## Finding the strain along [001] under uniaxial stress at which SrCuO2 (P4/mmm) reaches the wanted Fermi velocity

I wanted to find the strain along [001] under uniaxial stress at which SrCuO2 (P4/mmm) has a Fermi velocity of 6.686 ×10⁵ m/s (tolerance 0.005 ×10⁵ m/s), so I ran GPAW 26.7.0 with PBEsol+SOC at several settings. The structures themselves come from an earlier relaxation with r2SCAN. Runs are possible only at -1.5, -0.75, 0, +0.75 and +1.5 %.

At 0 %, the first result was 6.651 ×10⁵ m/s. This was too low. To see which way the value moves, I ran +0.75 % as well and got 6.676 ×10⁵ m/s. I was heading the right way but hadn't reached the target, so I tried +1.5 % next. The result was 6.699 ×10⁵ m/s. I could not find a setting within the tolerance. The target, 6.686 ×10⁵ m/s, lies between what I got for +0.75 % and for +1.5 %, which are next to each other in the list. +0.75 % is closer, with 6.676 ×10⁵ m/s, and linear interpolation suggests the target would be reached near +1.08 %.